Here we search for the biaxial strain in the (100) plane that gives Ga2In2Te3Se (Fmm2) a minimum direct gap of 0.84 eV, within 0.01 eV, using r2SCAN+rVV10 in VASP 6.6.1. Before these calculations, the structures had been relaxed with a different method, r2SCAN. The choice is limited to -1.5, 0, +1.5 and +3 %, the only settings at which runs can be made.

The first run, at −1.5 %, gives 0.61 eV.

The first result, taken at an end of the range, was too low. That leaves settings on one side only, so we go on with 0 %, which yields 0.69 eV.

A linear estimate from the last two runs points to about +2.8 %, so we run at +3 %, the closest setting, and get 0.85 eV.

That is close enough to 0.84 eV, so we stop.